This entry identifies which of 15 crystals of three elements has a longitudinal speed of sound of 3.94 km/s, within 0.10 km/s. It calculates the longitudinal speed of sound for one candidate at a time with MACE-MPA-0 in MACE. Earlier calculations provide the volume per atom of every candidate. The table shows these values.

```
candidate     structure  volume per atom (Å³)
Si8Ge3Sn           P3m1                22.298
MgGe2O5             P-1                10.548
Cr2AlGe        P6_3/mmc                13.747
Li3SbO4          Pmn2_1                12.064
Al2CuPt            P2/m                14.281
Ge3SnTe4           C2/m                28.401
FeCoNi2            Pmma                11.211
NbMoN2             Pmma                10.504
MnFe2Ni          P4/mmm                11.155
TiCo2Mo            Cmmm                13.116
ThCdIr            P-62m                22.562
PtGeAs     half-Heusler                19.015
AlGaFe2          P4/mmm                12.084
MnFePt2            Pmmm                14.431
Ag4SO             P-43m                22.548
```

For crystals of three elements, earlier results link a larger volume per atom to a lower longitudinal speed of sound in most cases. The choice of the next candidate follows this trend. The first result, for Al2CuPt, is 4.94 km/s. Since the value lies above the target, the search picks MnFePt2, whose volume per atom of 14.431 Å³ is larger. It gives 4.47 km/s. The value is too high, so PtGeAs, with a larger volume per atom of 19.015 Å³, comes next and gives 3.99 km/s. With this match, the search concludes after three runs.